## Controlling the volume per atom of LiAl (Fd-3m) by pressure

Calculations with LDA in GPAW serve to find the pressure that brings the volume per atom of LiAl (Fd-3m) to 13.699 Å³, to within 0.080 Å³. Calculations are available only at 0, 2.5, 5 and 7.5 GPa, so the answer must be chosen from these settings.

Starting at 0 GPa gives 15.328 Å³. It is known that pressure lowers the volume per atom. The present value is too high, so the search moves to 5 GPa and obtains 14.139 Å³. A straight line through the two latest results gives about 6.9 GPa for the target. The nearest available setting, 7.5 GPa, yields 13.682 Å³. This agrees with the target of 13.699 Å³ within the tolerance, so the search ends after three runs.